For WMoO6 (P4/n), the question was which strain along [100] under uniaxial stress would bring the band gap to 0.638 eV, within 0.020 eV. Runs with PBE in VASP 6.6.1 were made to settle it. Calculations were limited to the settings -2.25, -1.5, -0.75 and 0 %.

Starting at 0 %, we found 0.534 eV. With the first run at the end of the available range and its result too low, every remaining candidate lay on one side. We took -1.5 % next and obtained 0.756 eV. Treating the last two results as lying on a straight line gave an estimate of about -0.70 %, so the next run was made at -0.75 %, yielding 0.638 eV. The result was close enough to 0.638 eV, within the tolerance, and the search stopped here.

All runs from this exercise are collected in the following table in the order in which they were made.

| strain (%) | band gap (eV) |
|---|---|
| 0 | 0.534 |
| -1.5 | 0.756 |
| -0.75 | 0.638 |